## Choosing among crystals of space group Immm by linear thermal expansion coefficient at 300 K

Which of 8 crystals of space group Immm has a linear thermal expansion coefficient at 300 K of 9 ×10⁻⁶/K, to within 1 ×10⁻⁶/K? The linear thermal expansion coefficient at 300 K is calculated for one candidate at a time, with PBEsol in VASP. The table below lists the bulk modulus of every candidate, taken from earlier calculations.

```
candidate	bulk modulus (GPa)
Li9Bi2Sb	31
NbPd2	223
Ca3Al2Si2	52
ZrTa2C3	308
Sr2CuO3	108
NaO	49
Ca2CuO3	123
Ba2CuO3	94
```

Previous work on crystals of space group Immm shows that a higher bulk modulus mostly comes with a smaller linear thermal expansion coefficient at 300 K, which gives us a sensible order in which to try the candidates. We start with Ba2CuO3. Its linear thermal expansion coefficient at 300 K is calculated to be 15 ×10⁻⁶/K. Too high. A higher bulk modulus should help, so Ca2CuO3 is next, with a bulk modulus of 123 GPa. It gives 13 ×10⁻⁶/K. To bring the value down, we pick a crystal with a higher bulk modulus: NbPd2, at 223 GPa. This gives 9 ×10⁻⁶/K. That is within the tolerance, so the search ends here after three runs.